**Films that contain arsenic: selection by ionisation energy**

This report covers a search among 13 films that contain arsenic for an ionisation energy of 5.693 eV within 0.090 eV. Each candidate is calculated separately with WC in SIESTA 5.4.2. The geometries were taken from a previous relaxation with PBEsol.

Earlier calculations give the following values of band gap for the candidates.

```
candidate          crystal structure                    film  band gap (eV)
GaIn2SbAs2(11-20)               P3m1                   6.5 Å            0.4
GaAgAsBr(010)                     Cc                   4.2 Å            2.2
TiRhAs(110)                        –  8 Å, As at the surface            0.2
Al3Ga2InAs6(010)                  Cm                   6.1 Å            0.3
GaAs(11-20)                 wurtzite                   4.0 Å            1.8
In3SbAsP(010)                     Cm                   6.5 Å            0.4
AlAs(11-20)                 wurtzite                   4.0 Å            2.0
Ga5SbAs4(11-20)                  R3m                   4.1 Å            1.5
Ga5As4P(11-20)                   R3m                   4.0 Å            1.7
MgSiAs2(110)                   I-42d                  12.6 Å            1.0
GaIn4As5(11-20)                  R3m                   4.2 Å            1.6
BaCa2As2(100)                 Cmc2_1                   4.6 Å            1.2
BaCdAsF(100)                  P4/nmm                  13.1 Å            1.1
```

The choice of candidates follows a trend seen earlier for films that contain arsenic. Where the band gap is larger, the ionisation energy is mostly higher as well.

GaAs(11-20) is calculated first and gives 5.468 eV. Below target. The next candidate, AlAs(11-20), has a larger band gap of 2.0 eV and returns 5.635 eV. The value agrees with 5.693 eV within tolerance, which identifies this crystal as the one being searched for.